### Reaching a target change in volume per atom in Si5Ge (Imm2) through the pressure

Runs with PET-OMat-S in UPET were used to locate the pressure at which the change in volume per atom of Si5Ge (Imm2) equals -8.09 % to within 0.30 %. The set of possible settings is fixed: 2, 4, 6 and 8 GPa.

Starting at 2 GPa, the result is -2.28 %. The first result, taken at the outermost setting, exceeded the target. The search can only move one way from there, so 6 GPa followed, giving -6.21 %.

A straight line through the last two runs reaches the target at about 7.9 GPa. The nearest available setting is 8 GPa, which gives -7.90 %. That meets the target within the tolerance, and the search ends there.